The aim was to find the pressure for which the volume per atom of In3Ni2Au (Cccm) equals 17.72 Å³ to within 0.06 Å³. To this end, PBEsol calculations were run with GPAW. Runs are available at 0, 2.5, 5 and 7.5 GPa only.

The starting point was 5 GPa, for which 17.83 Å³ was found.

So far the result is too high. It is known that pressure lowers the volume per atom. Accordingly, 7.5 GPa is chosen as the next setting, and 17.53 Å³ is obtained. No setting is found that meets the tolerance. The results for the neighbouring settings 5 GPa and 7.5 GPa enclose the target of 17.72 Å³ without reaching it closely enough. The best result, 17.83 Å³, is recorded for 5 GPa. Linear interpolation gives about 5.9 GPa as the point where the target would be met.